A survey of crystals of two elements for a prescribed effective electron mass

The aim here is to identify, among 14 crystals of two elements, a crystal whose effective electron mass equals 0.404 mₑ within 0.006 mₑ. Candidates are calculated one after another with LDA in Elk. The structures used here are those obtained from a previous relaxation with r2SCAN.

For each candidate, the band gap has been determined in earlier calculations. These values are collected below.

\begin{tabular}{lr}
\hline
candidate & band gap (eV) \\
\hline
SiC (wurtzite) & 2.160 \\
Bi2O3 (P-3m1) & 1.085 \\
CsAu (CsCl type) & 0.917 \\
Na3Sb (P6\_3/mmc) & 0.341 \\
CsCl (rock salt) & 4.488 \\
TlF (rock salt) & 1.877 \\
SrSe (rock salt) & 2.073 \\
MgSe (rock salt) & 1.644 \\
CdF2 (fluorite) & 2.794 \\
TiC (zinc blende) & 0.364 \\
CaSe (rock salt) & 1.903 \\
MgS (rock salt) & 2.572 \\
AgCl (rock salt) & 0.615 \\
CsF (rock salt) & 5.088 \\
\hline
\end{tabular}

Earlier results for crystals of two elements show that those with a larger band gap mostly have a larger effective electron mass, and this guides the choice of candidates.

The search begins with MgSe, whose effective electron mass is calculated to be 0.283 mₑ. The result lies below the target. A candidate with a larger band gap is therefore selected, namely CdF2, at 2.794 eV, and its calculation yields 0.365 mₑ. To raise the result, the search moves to a larger band gap, selecting CsCl (4.488 eV). The value obtained is 0.400 mₑ. This crystal thus satisfies the criterion, and the search ends here.